**Target mean nearest-neighbour distance for LaYBr3Cl3 (P-6): search over biaxial strain in the (0001) plane**

This search targets a mean nearest-neighbour distance of 2.927 Å, within 0.001 Å, for LaYBr3Cl3 (P-6), varying the biaxial strain in the (0001) plane. All runs use PET-MAD-S 1.6 in UPET 0.3.1. Calculations are available only at the following settings: 0, +0.75, +1.5 and +2.25 %.

At 0 %, the first run yields 2.946 Å. The first run used the extreme setting at one end of the available range, and its value was already too high. Only settings on one side of it could therefore bring the value down, and the next run used +1.5 %, which gave 2.934 Å. A linear estimate based on the last two runs points to about +2.38 %, and the nearest available setting, +2.25 %, yields 2.927 Å. This is within the tolerance, and the search was stopped after three runs.